**Finding the share of Ba replaced by Sr that gives BaO (rock salt) a chosen refractive index**

Calculations with PBEsol, run in VASP, can tell us at which share of Ba replaced by Sr the refractive index of BaO (rock salt) comes to 1.97, within a tolerance of 0.01. The calculations can only be carried out at a fixed set of settings, namely 0, 25, 50, 75 and 100 %.

We begin at 75 %, which gives 2.00. The value is above the target, but from one run we cannot yet tell which way the setting should change. A second run at 25 % gives 2.05.

Moving in that direction did not help, so we try 100 % on the opposite side and obtain 1.97. This result is within the tolerance, which brings the search to an end.